Band gap among films that contain zinc

Our aim was to find a candidate among 10 films that contain zinc with a band gap within 0.09 eV of 2.30 eV. The calculations were done one crystal at a time in GPAW 26.7.0 with LDA. For each candidate, the mean nearest-neighbour distance is known from previous calculations:

| candidate | crystal structure | film | mean nearest-neighbour distance (Å) |
|---|---|---|---|
| ZnS(10-10) | wurtzite | 9.7 Å | 2.24 |
| Zn2CdSe3(11-20) | P3m1 | 8.1 Å | 2.40 |
| MgZnF4(100) | Cmmm | 12.9 Å | 1.94 |
| Zn3SeS2(010) | Cc | 5.7 Å | 2.26 |
| ZnHg4Te5(100) | Imm2 | 9.0 Å | 2.67 |
| Zn2AsBr(11-20) | R3m | 8.1 Å | 2.36 |
| Zn2Ge2As3P(110) | – | 8 Å, P at the surface | 2.34 |
| ZnPd(11-20) | R-3m | 8.5 Å | 2.52 |
| LiZn(001) | Fd-3m | 4.5 Å | 2.62 |
| ZnGeAs2(110) | I-42d | 4.0 Å | 2.35 |

Our choice was guided by earlier results for films that contain zinc, where those with a larger mean nearest-neighbour distance mostly have a smaller band gap. We started with Zn2Ge2As3P(110), which gives 0.38 eV. The result is too low. MgZnF4(100), with a mean nearest-neighbour distance of 1.94 Å, is a candidate with a smaller mean nearest-neighbour distance, and it gives 4.47 eV. This is too high, so next we tried a crystal with a larger mean nearest-neighbour distance: Zn3SeS2(010), whose mean nearest-neighbour distance is 2.26 Å. It gives 2.10 eV. Drawing a straight line through the two latest results, we expect the target near a mean nearest-neighbour distance of 2.23 Å. The closest remaining candidate is ZnS(10-10) at 2.24 Å, which gives 2.27 eV. So this is the crystal we were looking for.